The aim was to find the pressure at which the density of Sc2ZrPbO6 (R32) reached 6.987 g/cm³, within 0.030 g/cm³. Each run was a PET-OMAD-S calculation in UPET 0.3.1. The calculations could be set up only at the following settings: 0, 4, 8, 12 and 16 GPa.

The search began at 0 GPa, which gave 6.361 g/cm³. At this point the result was too low. It is known that pressure raises the density, so the search moved to 8 GPa. This gave 6.707 g/cm³. From the last two runs, a linear estimate placed the target near 14.5 GPa. The closest setting that could be used was 16 GPa, where the value was 7.002 g/cm³. This met the target within the tolerance. In all, three runs were made.